To find the thickness of a film with (11-20) faces for which the surface energy of ScInN2 (R-3m) is 2.288 J/m² (within 0.004 J/m²), I ran a series of r2SCAN calculations in VASP. Only 4.9, 8.2, 11.5 and 14.8 Å can be used as settings.

I started at 8.2 Å, which gives 2.338 J/m². The first result exceeds the target. To find out which way to go, I made a second run at 4.9 Å and obtained 2.472 J/m². The change went the wrong way. Turning to the other side, at 11.5 Å, gives 2.299 J/m². Since the last step did not go far enough, I moved on to 14.8 Å and obtained 2.288 J/m². This falls within the tolerance, which ends the search after four runs.